The mean nearest-neighbour distance of MnPtTe2 (Imm2) as a function of the biaxial strain in the (001) plane

We want to find the biaxial strain in the (001) plane at which the mean nearest-neighbour distance of MnPtTe2 (Imm2) reaches 2.753 Å, within 0.002 Å. To answer this, we run PBEsol calculations in Quantum ESPRESSO. The settings open to us are limited to 0, +1.2, +2.4 and +3.6 %, so only these can be considered.

We begin at 0 %, which gives 2.736 Å.

The result is too low. Physics helps with the next choice here: stretching a crystal usually moves its atoms apart. Following this, we move to +1.2 %, which gives 2.753 Å. Since this falls within the tolerance, the search ends after two runs.